For SnSe (Cmcm), we look for the biaxial strain in the (010) plane that brings the density to 6.330 g/cm³, allowing a tolerance of 0.020 g/cm³. Each run is a rev-vdW-DF2 calculation in VASP 6.6.1. Calculations can be run only at the settings -2, -1, 0, +1 and +2 %.

A first run at 0 % gives a value of 6.114 g/cm³.

The result is too low. Physics helps with the next choice here: stretching a crystal usually lowers its density. Following this, we move to -2 %, which gives 6.322 g/cm³. The result is within the tolerance of the target value, so no further runs are needed. In total the search took two runs.